## Finding the share of S replaced by Se that gives Bi3SbTe3S3 (Cm) a chosen mean nearest-neighbour distance

The question here is at which share of S replaced by Se the mean nearest-neighbour distance of Bi3SbTe3S3 (Cm) comes within 0.004 Å of 2.837 Å. I answered it with PBE+D3(BJ) calculations in VASP 6.6.1. Only the settings 0, 33.3, 66.7 and 100 % are open to calculation here.

I started at 0 %, which gives 2.826 Å.

My first run used a setting at one end of the range, and its value came out too low. That leaves only the settings on one side, so I ran 33.3 % next. It gives 2.835 Å.

I accepted this value, since it lies within the tolerance, and made no further runs.